### A target Young's modulus among crystals that contain gold

There are 13 crystals that contain gold to choose from. We want one whose Young's modulus is 67.4 GPa, within 3.0 GPa, and we calculate one candidate at a time with PET-OMat-S in UPET. Before we begin, it helps to see what is known. Earlier calculations give the following mean nearest-neighbour distances for the candidates.

| candidate | structure | mean nearest-neighbour distance (Å) |
|---|---|---|
| In2Ni3Au | P6/mmm | 2.6223 |
| ZnAu | CsCl type | 2.7588 |
| Zr2InNiAu | Cmmm | 2.7018 |
| FeAu7 | Fm-3m | 2.9104 |
| Au5Pd3 | I4/mmm | 2.8641 |
| LiAu2H6 | P321 | 1.8409 |
| NaLiAu2Ge2 | Imm2 | 2.7103 |
| LaZnAuBi2 | P3m1 | 2.8802 |
| Co2NiAuSn4 | P2/m | 2.5927 |
| CsRbAu2 | P4/mmm | 3.6767 |
| Cu3Au4PdSn4 | C2/m | 2.7188 |
| V2CuAuS4 | P-6m2 | 2.2835 |
| Mn2In8CuAu | P422 | 2.7872 |

Earlier results for crystals that contain gold show that those with a larger mean nearest-neighbour distance mostly have a lower Young's modulus. We use this to guide the choice.

Our first calculation is for Mn2In8CuAu. The Young's modulus is 50.6 GPa. That is too low, so next we pick a crystal with a smaller mean nearest-neighbour distance: Co2NiAuSn4, at 2.5927 Å. It gives 101.6 GPa. From the last two points, a straight line gives a mean nearest-neighbour distance of about 2.7231 Å for the target. We pick Cu3Au4PdSn4, whose mean nearest-neighbour distance of 2.7188 Å is nearest, and obtain 65.6 GPa. The result lies within the tolerance, so we have found the crystal we wanted after three runs.